For AlBN2 (P3m1), the thickness of a film with (11-20) faces is varied until the minimum direct gap equals 3.2 eV within 0.1 eV. All runs use HSE06 in Quantum ESPRESSO. Structures were relaxed beforehand with r2SCAN, not with the method used here. No settings other than 4.3, 5.7, 7.1 and 8.6 Å are available for runs.

First, 8.6 Å is tried, giving 3.9 eV. The result from the first run, made at one end of the settings, is too high. The search is thus confined to one side, and 5.7 Å follows. The value obtained is 3.5 eV. Progress was made in the right direction, but more is needed. A run at 4.3 Å gives 3.2 eV. This is close enough to the target. The search was completed in three runs.